# Screening of crystals that contain magnesium for a chosen formation energy

We seek, among 14 crystals that contain magnesium, a crystal whose formation energy equals -1.7737 eV/atom to within 0.0600 eV/atom. Each candidate is computed in turn with PBEsol in VASP 6.6.1.

Earlier calculations give the mean nearest-neighbour distance of each candidate, as listed below.

```
candidate	structure	mean nearest-neighbour distance (Å)
Mg2ZrPbO6	Fm-3m	2.21
MgNi4Si2Pb	P-6m2	2.41
MgHfCu2O4	P-3m1	1.86
Y2Mg3In3	P-6m2	3.00
MgCdS2	I-42d	2.46
Mg2BeCd2HgSe6	Pm	2.47
Mg2BeCd4Se7	R3m	2.52
Mg3Cd3Se5S	P3m1	2.56
Na4Mg2SeS3	P1	2.64
Mg2HgO3	I4/mmm	2.12
Mg2HgTe2Se	I-4m2	2.70
Cs2MgS2O6	R-3m	1.87
MgZn3Cd4Te5Se3	Pm	2.59
Mg2SnS3	Immm	2.61
```

For crystals that contain magnesium, earlier results show that a larger mean nearest-neighbour distance mostly goes with a higher formation energy. This trend guides the choice of the next candidate.

Starting with Na4Mg2SeS3 yields -1.0953 eV/atom. A smaller mean nearest-neighbour distance is needed, and MgNi4Si2Pb (2.41 Å) is calculated next, returning -0.3707 eV/atom. This departure for MgNi4Si2Pb shows that mean nearest-neighbour distance does not fully determine the outcome. We continue with the remaining candidates. Next is MgHfCu2O4, whose mean nearest-neighbour distance of 1.86 Å is smaller. Its result is -1.8495 eV/atom. Linear estimation from the latest pair suggests a mean nearest-neighbour distance near 1.89 Å, so Cs2MgS2O6 (1.87 Å) is next, yielding -1.9170 eV/atom. The result for Cs2MgS2O6 moved away from the target, against the rule of thumb, so mean nearest-neighbour distance is not the only factor. The search continues. Next is Mg2HgO3, whose mean nearest-neighbour distance of 2.12 Å is larger. Its result is -1.7813 eV/atom. Since this agrees with the target of -1.7737 eV/atom, the search ends with this crystal.